**Adjusting shear strain between [001] and [100] to reach a target mean nearest-neighbour distance in Ti2CuAg (P4mm)**

For Ti2CuAg (P4mm), the shear strain between [001] and [100] is varied until the mean nearest-neighbour distance comes to 2.6361 Å within 0.0020 Å, with each run calculated by PBEsol in Quantum ESPRESSO. For now, the runs are limited to the settings 0, +1.12, +2.25 and +3.38 %.

At 0 %, the first result is 2.6583 Å. Starting from an end setting gave a result that is too high. The search therefore proceeds in the one direction left open, to +2.25 %, where the result is 2.6362 Å. With 2.6362 Å at +2.25 %, the target of 2.6361 Å is met after two runs.